## The strain normal to the plane of FeSi (P2_13) as a function of the biaxial strain in the (111) plane

We determine, through calculations with PBEsol in GPAW, the biaxial strain in the (111) plane at which the strain normal to the plane of FeSi (P2_13) equals -0.6 % within 0.1 %. Runs were possible at -2, -1, +1 and +2 % and at no other settings, which limits the question to these points.

Starting at -1 %, the calculation returns 0.6 %. The value so far was too high. Because a crystal that is stretched in a plane usually gets thinner across it, the next run used +1 %, which gave -0.6 %. This meets the target of -0.6 % within the tolerance, and the search stops.